Among 12 crystals that contain hafnium, the search looks for a Debye temperature of 259 K, within 10 K. Each candidate receives its own calculation with SevenNet-l3i5 in SevenNet 0.13.0.

For every candidate, the mean atomic mass is already known and appears in the table.

| candidate | structure | mean atomic mass (u) |
|---|---|---|
| HfTi2N3 | P-3m1 | 52.71 |
| Hf3V3Al6C10 | P-3m1 | 44.10 |
| BaHfFe2O6 | R3 | 52.35 |
| ZrHfAlN3 | P3m1 | 56.45 |
| HfTaW4 | F-43m | 182.47 |
| HfVN2 | P-6m2 | 64.36 |
| HfVO4 | I4_1md | 48.90 |
| Zr4HfO10 | R-3m | 46.89 |
| Zr2HfTiN2 | Pm | 72.80 |
| HfTiN2O | Cc | 54.07 |
| LaYHf2O7 | Imma | 63.34 |
| HfSiO4 | Cmmm | 45.10 |

For crystals that contain hafnium, earlier results link a higher mean atomic mass to a lower Debye temperature in most cases. The choice of the next candidate follows this trend. The first result, for BaHfFe2O6, is 375 K. The value is too high, so HfVN2, with a higher mean atomic mass of 64.36 u, comes next and gives 519 K. The result for HfVN2 moves away from the target, against the rule of thumb, so the mean atomic mass does not settle the matter alone. Since the value lies above the target, the search picks HfTaW4, whose mean atomic mass of 182.47 u is higher. It gives 254 K. This crystal is the one the search looks for, so the search stops here.